Minimum direct gap of Ga6In2Se5S3 (P3m1) as a function of biaxial strain in the (0001) plane

Target: a minimum direct gap of 1.113 eV for Ga6In2Se5S3 (P3m1), within 0.020 eV. Setting: biaxial strain in the (0001) plane. Method: revPBE+D3 in GPAW. The structures used here had been relaxed beforehand with a different method, r2SCAN+D3(BJ). Runs can be done only at -2.25, -1.5, -0.75 and 0 %, and at no other settings.

Run one is at −0.75 % and comes out at 0.954 eV. That is below the target, and a single run does not show which way to move, so a second run is made at 0 %. It gives 0.818 eV. Drawing a straight line through the last two results puts the target near −1.63 %. We run the nearest available setting, −1.5 %, and get 1.100 eV. That falls within tolerance, which finishes the search in three runs.

Below is a summary of all runs, in the same order in which they were carried out.

```
strain (%),minimum direct gap (eV)
-0.75,0.954
0,0.818
-1.5,1.100
```